Tuning the transverse speed of sound of ZrC (rock salt) by share of Zr replaced by Hf

For ZrC (rock salt), the share of Zr replaced by Hf that gives a transverse speed of sound of 4.58 km/s, within 0.05 km/s, is sought with PET-OMAD-S calculations in UPET. Only the settings 0, 25, 50, 75 and 100 % are available for runs.

At 25 %, the result is 4.17 km/s. Too low so far. With a single run the direction is unknown, so 0 % is tried next: 4.58 km/s. That meets the target of 4.58 km/s within tolerance. The search stops here, after two runs.